### Formation energy among crystals that contain gallium

The search looked for a formation energy of -0.483 eV/atom, within 0.030 eV/atom, among 9 crystals that contain gallium. Each candidate was calculated in turn in SevenNet at the SevenNet-0 level. The volume per atom of each candidate, known from earlier calculations, was as follows.

```
candidate           volume per atom (Å³)
Al2Ga2Sb3P (Pm)                    27.47
GaNi2Bi (Pmn2_1)                   16.22
Al2Ga3InAs5N (Cm)                  22.60
Ga3InSb2As2 (Cmm2)                 28.29
GaInSb2 (Ima2)                     33.28
AlGaInP3 (P3m1)                    22.61
GaInO3 (R32)                       11.62
GdMgGa (P-62m)                     23.29
ZnGa2SiO6 (P4/mmm)                 10.25
```

The choice of candidates followed earlier results for crystals that contain gallium, in which a larger volume per atom mostly came with a higher formation energy.

The search began with GaInO3, which gave -1.681 eV/atom.

Too low. The search moved to a larger volume per atom and chose Ga3InSb2As2, at 28.29 Å³, which gave -0.204 eV/atom.

A linear estimate from the last two results placed the target near a volume per atom of 25.14 Å³. The closest candidate left was GdMgGa, with 23.29 Å³, which gave -0.497 eV/atom.

With this result the crystal sought was found, and no further candidates were calculated.